### TiNb3Al4Ru8 (R-3m): setting the volume per atom by biaxial strain in the (0001) plane

For TiNb3Al4Ru8 (R-3m), the biaxial strain in the (0001) plane is varied until the volume per atom reaches 14.57 Å³, within 0.03 Å³. Each value comes from MS2 in VASP 6.6.1. Runs are restricted to -1.2, 0, +1.2 and +2.4 %, and no other settings can be requested.

A first run at 0 % yields 14.35 Å³. The value so far is too low. Since stretching a crystal usually gives it more volume, the next setting is +2.4 %, which gives 14.79 Å³. The last two runs, joined by a straight line, point to about +1.2 %. The closest setting we can use is +1.2 %, giving 14.57 Å³. This is within the tolerance, so the search ends.